# Choosing the biaxial strain in the (001) plane for a target maximum zone-centre phonon frequency without LO shift in SiGe (Pmm2)

The task is to find the biaxial strain in the (001) plane at which the maximum zone-centre phonon frequency without LO shift of SiGe (Pmm2) reaches 456.8 cm⁻¹, within 1.0 cm⁻¹. We answer this with PET-MAD-S 1.6 calculations in UPET 0.3.1. The available settings are -1.5, 0, +1.5 and +3 %. Nothing in between can be computed.

The first run, at 0 %, gives 473.3 cm⁻¹. We are above the target and do not yet know which way to go, so we also run at -1.5 %. That gives 482.2 cm⁻¹.

A straight line through the last two runs reaches the target at about +2.8 %. The nearest setting available is +3 %, which gives 456.2 cm⁻¹. This is within the tolerance of the target, so the search stops here.

For reference, here are all of the runs in the order they were carried out.

```
strain (%)  max. phonon at Γ, no LO shift (cm⁻¹)
0                                          473.3
-1.5                                       482.2
3                                          456.2
```